At which pressure does the minimum optical phonon frequency of Ni3Ge (Cu3Au type) come to 158.2 cm⁻¹, within 1.0 cm⁻¹? Calculations with SevenNet-0 in SevenNet are used to answer this. Calculations are available only at the following settings: 0, 4, 8 and 12 GPa.

At 0 GPa, the first run yields 130.3 cm⁻¹.

The first run was made at a setting at one end of the range, and its value was too low, so only settings on one side remain. The next run therefore uses 8 GPa, which gives 148.6 cm⁻¹.

The last two runs, joined by a straight line, point to about 12.2 GPa. The nearest setting that can be used is 12 GPa, giving 157.6 cm⁻¹.

This value is acceptable, being within the tolerance, and the search concludes with three runs in all.